My goal was a density of 9.014 g/cm³ for AlBiO3 (R3m), within 0.040 g/cm³, by adjusting the biaxial strain in the (0001) plane. I did the calculations in SIESTA at the LDA level. The settings available to me are -2.4, -1.2, 0, +1.2 and +2.4 %, and nothing in between.

I started at 0 % and got 8.841 g/cm³.

The last result was too low, and since stretching a crystal usually lowers its density, -1.2 % was the sensible next setting. That run gave 9.021 g/cm³. This is close enough to 9.014 g/cm³, and the search ended with that run.